Which of 15 crystals that contain cadmium has a mean nearest-neighbour distance of 2.021 Å, within 0.040 Å? The mean nearest-neighbour distance is calculated with LDA in VASP, one candidate at a time. The following table gives the known mean atomic mass of every candidate.

<table>
<tr><th>candidate</th><th>structure</th><th>mean atomic mass (u)</th></tr>
<tr><td>ZnCdF4</td><td>Cmmm</td><td>42.3</td></tr>
<tr><td>ErCd</td><td>CsCl type</td><td>139.8</td></tr>
<tr><td>MgCdPF</td><td>P-6m2</td><td>46.7</td></tr>
<tr><td>MgZn3Cd2O6</td><td>P3m1</td><td>45.1</td></tr>
<tr><td>Rb2CaCdCl6</td><td>P4/mmm</td><td>53.6</td></tr>
<tr><td>MgZnCd4Se3S3</td><td>Pm</td><td>72.7</td></tr>
<tr><td>TaGaCd2As4</td><td>Pmm2</td><td>96.9</td></tr>
<tr><td>MgV4CdO8</td><td>F-43m</td><td>33.5</td></tr>
<tr><td>Cd4Te3S</td><td>Pmm2</td><td>108.1</td></tr>
<tr><td>CsCdF3</td><td>cubic perovskite</td><td>60.5</td></tr>
<tr><td>K4CdP2</td><td>R-3m</td><td>47.2</td></tr>
<tr><td>CdNi4HgO8</td><td>F-43m</td><td>48.3</td></tr>
<tr><td>Cd6Hg2Te6SeS</td><td>R3m</td><td>122.0</td></tr>
<tr><td>Zn5CdS2O4</td><td>P3m1</td><td>47.3</td></tr>
<tr><td>CdHgTeS</td><td>R3m</td><td>118.2</td></tr>
</table>

Among crystals that contain cadmium, earlier results show a common trend: the higher the mean atomic mass, the larger the mean nearest-neighbour distance, in most cases. This trend directs the search.

1. The calculation for CsCdF3, the first candidate, gives a mean nearest-neighbour distance of 2.379 Å.
2. The value is too high. Moving to a lower mean atomic mass, we calculate MgV4CdO8, whose mean atomic mass is 33.5 u, and obtain 1.951 Å.
3. Linear estimate from the last two results: the target should lie at a mean atomic mass near 37.9 u. The closest remaining candidate is ZnCdF4, with 42.3 u. Its result is 2.031 Å.

Its result lies within the tolerance, so this is the crystal that was looked for.